Here we look for a crystal among 11 crystals of space group P4/mmm that contain gold with an elastic constant C33 of 190.2 GPa, within 6.0 GPa, calculating the elastic constant C33 with MACE-MPA-0 in MACE candidate by candidate. Earlier calculations already give the mean nearest-neighbour distance for every candidate, as listed here.

| candidate | mean nearest-neighbour distance (Å) |
|---|---|
| Mn6InAuC2 | 2.1521 |
| GaAuTeSe | 2.8468 |
| Ca2AlAuO4 | 2.1633 |
| Zr2AuBiO6 | 2.2359 |
| Fe6AuPt | 2.6439 |
| Ni2AuSn | 2.7109 |
| Mn6AlAuC2 | 2.1064 |
| Mn2GaAu | 2.6900 |
| FeNiAu2 | 2.7375 |
| Cs2AlAuI6 | 3.0920 |
| AuPd | 2.8455 |

The choice here is guided by earlier results for crystals of space group P4/mmm that contain gold, where a larger mean nearest-neighbour distance has mostly come with a lower elastic constant C33.

The first candidate is Cs2AlAuI6, and its elastic constant C33 comes out as 24.4 GPa.

That is below the target. Next comes Zr2AuBiO6, with a smaller mean nearest-neighbour distance of 2.2359 Å, and it gives 280.8 GPa.

A straight line through the last two results puts the target at a mean nearest-neighbour distance of about 2.5384 Å. Of the candidates left, Fe6AuPt comes nearest, at 2.6439 Å, and gives 189.0 GPa.

Fe6AuPt meets the target with 189.0 GPa, after three runs in all.